The aim is to find the biaxial strain in the (0001) plane that gives Sn4SeS7 (R3m) a density of 4.537 g/cm³, to within 0.020 g/cm³. Runs with MACE-MPA-0+D3(BJ) in MACE 0.3.16 settle the question. Runs are available only at the following settings: 0, +1.2, +2.4 and +3.6 %.

At +1.2 %, the starting point, the result is 4.579 g/cm³. Going to +2.4 % is the natural next step, because the value is too high and stretching a crystal usually lowers its density. The run at +2.4 % gives 4.499 g/cm³. No setting meets the tolerance. The target of 4.537 g/cm³ lies between the results for +1.2 % and +2.4 %, but neither is close enough. The closest is +2.4 %, with 4.499 g/cm³. A straight line between the two results reaches 4.537 g/cm³ at about +1.8 %.